**Finding the biaxial strain in the (0001) plane that gives Mo4SeS7 (P3m1) a chosen effective hole mass**

For Mo4SeS7 (P3m1), the biaxial strain in the (0001) plane is sought at which the effective hole mass comes to 0.98 mₑ (within 0.01 mₑ). The runs use PBE+D3(BJ) in GPAW 26.7.0. Only the settings -1.5, -1, -0.5 and 0 % are available for runs.

The first run, at 0 %, gives 0.96 mₑ. Since the first run sat at one end of the range and came out too low, only the settings on the opposite side are left. -1 % is next and gives 1.06 mₑ. The runs at -1 % and 0 % bracket the target. A run at -0.5 %, between them, gives 1.01 mₑ. The search ends without a match. Between -0.5 % and 0 % the result passes through 0.98 mₑ, but neither run falls within the tolerance. 0 % comes closest with 0.96 mₑ, and a straight line between the two results suggests about -0.20 %.